We are looking for a crystal with an effective electron mass of 0.7 mₑ, within 0.1 mₑ, among 11 crystals of three elements. The effective electron mass of each candidate is calculated with LDA in PySCF, one by one. Before these calculations, the structures had been relaxed with r2SCAN+D3(BJ).

From previous calculations, the candidates have these values of band gap:

```
candidate  structure  band gap (eV)
HfSnCl8           P2          2.167
Sb4Se3S3      Pmc2_1          0.826
WMoSe4          Pmma          0.832
WSeS           P-3m1          0.822
BiSbS3            Cm          0.680
Pt4SeS7         P3m1          0.357
WMoSe4         P-6m2          0.848
HfSnCl8          P-1          2.231
ScInSe3         P3m1          0.976
W4Se5S3         P3m1          0.677
Sb2Te2Se         R3m          0.345
```

Previous results give us a rule of thumb for crystals of three elements. When their band gap is larger, their effective electron mass is mostly larger too, and this guides the choice.

Our first calculation, for Sb4Se3S3, gives 0.3 mₑ. The value lies below the target. A crystal with a larger band gap should help, so ScInSe3 (0.976 eV) is next, giving 0.6 mₑ. That matches the target of 0.7 mₑ, so this crystal is the one the search was after.